**Searching films with (11-20) faces that contain phosphorus for a given electron affinity**

The task is to find, among 9 films with (11-20) faces that contain phosphorus, a crystal whose electron affinity is 3.764 eV to within 0.050 eV. I run revPBE calculations in GPAW 26.7.0 for one candidate after another. For the structures themselves I relied on a prior relaxation with PBEsol. From earlier calculations I already know the band gap of each candidate:

\begin{tabular}{lrrr}
\hline
candidate & crystal structure & film & band gap (eV) \\
\hline
Ga2AsP(11-20) & P3m1 & 5.9 Å & 0.967 \\
AlGaSbP(11-20) & R3m & 4.1 Å & 1.706 \\
In2AsP(11-20) & P3m1 & 4.2 Å & 1.973 \\
Zn2PI(11-20) & R3m & 6.0 Å & 2.151 \\
CdSiP2(11-20) & R3m & 3.9 Å & 1.385 \\
MgCd2AsP(11-20) & P3m1 & 6.3 Å & 0.187 \\
InBAsP(11-20) & P3m1 & 7.4 Å & 0.816 \\
In3SbP2(11-20) & P3m1 & 4.3 Å & 1.698 \\
Al2GaP3(11-20) & P3m1 & 5.8 Å & 0.435 \\
\hline
\end{tabular}

Within films with (11-20) faces that contain phosphorus, the earlier data show that a larger band gap usually means a smaller electron affinity. This guides which crystal I look at next. For In2AsP(11-20), the first crystal I calculate, the result is 3.256 eV. Too low, so the next candidate should have a smaller band gap. I pick CdSiP2(11-20), with 1.385 eV, which gives 4.114 eV. From the last two results, a straight line suggests a band gap near 1.625 eV. I take In3SbP2(11-20), the nearest of those left at 1.698 eV, and obtain 3.268 eV. The search ends without a match. The rule that guided it, together with the results so far, places the wanted band gap between 1.385 eV and 1.698 eV, and I have no untried candidate in that interval. Of the crystals I computed, CdSiP2(11-20) came closest at 4.114 eV.